We search 8 crystals with the wurtzite structure for a band gap of 2.4 eV, within 0.1 eV. The calculations use PBE+D3(BJ) in CP2K. One candidate is done at a time. The crystal structures were relaxed beforehand with a different method, PBEsol. For each candidate the mean atomic mass is available in advance:

```
candidate  mean atomic mass (u)
ZnS                          49
CuCl                         49
ZnSe                         72
SiC                          20
AlAs                         51
AlP                          29
AlN                          20
ZnTe                         96
```

Earlier data on crystals with the wurtzite structure help here. Those with a higher mean atomic mass tend to have a smaller band gap. So the mean atomic mass points to the next candidate.

The search begins with CuCl, whose band gap is 0.5 eV. The last result is too low. So a crystal with a lower mean atomic mass is next: SiC, with 20 u. It gives 2.3 eV. The tolerance is met, so this is the crystal we wanted.